The question is which biaxial strain in the (001) plane gives B2SbAs (P-4m2) an in-plane stress of −1.95 GPa, with a tolerance of 0.30 GPa. Runs with MACE-MPA-0+D3(BJ) in MACE 0.3.16 settle it. We can run the calculation only at -2, -1, +1 and +2 %.

At +2 %, the starting point, the calculation yields 3.16 GPa.

The value so far is too high. Since more stretching needs more tensile stress, the next run moves to −1 %, which gives −1.78 GPa. The result is close enough to the target of −1.95 GPa, so no further run is needed.